Calculations with PBEsol in VASP 6.6.1 show at which biaxial strain in the (110) plane the mean nearest-neighbour distance of ZrVIrSi2 (I-4m2) comes to 2.4435 Å, within 0.0020 Å. The available settings are -2, -1, 0, +1 and +2 %. No others can be used.

A first run at +1 % gives 2.4809 Å.

The current result is too high. Because stretching a crystal usually moves its atoms apart, the search turned to 0 %, which gave 2.4746 Å.

The last step went the right way but not far enough. So the next run is at -1 %, further on. It gives 2.4587 Å.

Drawing a straight line through the last two results gives about -2.0 %. The run at -2 %, the nearest setting, yields 2.4436 Å.

The value falls within the tolerance. The search took four runs in all.